### Films that contain hafnium: screening for a given ionisation energy

Among 11 films that contain hafnium, I wanted one with an ionisation energy of 7.60 eV, to within 0.20 eV. The ionisation energy was calculated with PBE in SIESTA 5.4.2 for one candidate at a time. I used structures that had already been relaxed with PBEsol. For each candidate, the band gap from earlier calculations is as follows.

```
candidate       crystal structure    film  band gap (eV)
HfO2(010)                  P2_1/c   7.8 Å          2.228
BaSrHf2O6(100)              I-42m   8.7 Å          3.668
HfSiC2(11-20)                P3m1   8.2 Å          0.484
SrHfO3(100)                I4/mcm   5.7 Å          3.975
HfSnO4(100)                  Cmmm  13.6 Å          1.470
HfSiO4(110)              I4_1/amd   4.6 Å          4.035
ZrHfC2(10-10)                R-3m   3.8 Å          0.410
HfZnO3(11-20)                 R3c  10.6 Å          3.110
HfTiO4(001)                  P2_1   5.1 Å          2.867
HfGeTe4(110)               Cmc2_1   3.8 Å          1.181
KLaHf2O6(100)               I-42m  11.4 Å          3.826
```

In earlier results for films that contain hafnium, the ionisation energy is mostly higher when the band gap is larger. This trend guides the choice.

For HfO2(010), the first one I calculated, the ionisation energy is 3.53 eV. Below the target, so I went to a larger band gap. HfSiO4(110) (4.035 eV) gives 7.76 eV. That matches the target of 7.60 eV within the tolerance, so this crystal is the one, found after two runs.